Tuning the density of GeC (R-3m) by share of Ge replaced by Sn

GeC (R-3m), density. Want 6.07 g/cm³, within 0.04 g/cm³. Will scan share of Ge replaced by Sn. PBE calculations in GPAW 26.7.0. We can compute at 0, 25, 50, 75 and 100 % and at no other settings.

First calculation at 100 % gives 6.40 g/cm³.

The first run used the setting at one end of the range. Its value was too high. Only settings on one side are left, so 50 % is next. It gives 6.07 g/cm³. The result is within the tolerance. The search is finished after two runs.